Among 11 crystals of space group Cmc2_1, the one sought has a maximum zone-centre phonon frequency without LO shift of 688 cm⁻¹, allowing 20 cm⁻¹. Its maximum zone-centre phonon frequency without LO shift is obtained candidate by candidate with PET-OMat-S in UPET. Below, the bulk modulus of each candidate is given as found in earlier calculations.

| candidate | bulk modulus (GPa) |
|---|---|
| MgZn2Se2S | 55.6 |
| Li2La2GaSi2 | 56.0 |
| MoCS | 217.4 |
| Sc2AlN3 | 153.6 |
| Sr2ZnAsP | 43.7 |
| Ba2PbP2 | 30.8 |
| MgCd2Se2S | 47.2 |
| Ag2SnTe3 | 36.1 |
| Ag2GeTe3 | 39.0 |
| ZrTi3Si4 | 142.2 |
| MgCdHgO3 | 92.4 |

Earlier results for crystals of space group Cmc2_1 show that those with a higher bulk modulus mostly have a higher maximum zone-centre phonon frequency without LO shift. This guides the choice among the candidates. A first calculation, for MgZn2Se2S, yields 326 cm⁻¹. With the result too low, Sc2AlN3 is chosen for its higher bulk modulus of 153.6 GPa. It returns 693 cm⁻¹. This crystal matches the target of 688 cm⁻¹ and is the one that was looked for. The search ends after two runs.